We ask at which strain along [001] under uniaxial stress the transverse strain of TeO2 (P4_12_12) reaches 0.202 %, within 0.040 %, and answer this with PBEsol calculations in VASP 6.6.1. It should be kept in mind that the calculations were restricted to -2, -1, +1 and +2 %.

At +2 %, the initial run returns -0.385 %. The current value is too low, and the physics offers a clear guide here: a crystal that is stretched in one direction usually shrinks across it. Following this, the search turns to +1 %, where the value is -0.198 %. Fitting a straight line to the last two results gives an estimate of about -1.1 %. The nearest available choice is -1 %, where the calculation returns 0.213 %. With the result now inside the tolerance, the search ends. It required three runs in all.

The runs discussed so far are gathered below, arranged in the sequence in which they were performed.

```
strain (%)  transverse strain (%)
2                          -0.385
1                          -0.198
-1                          0.213
```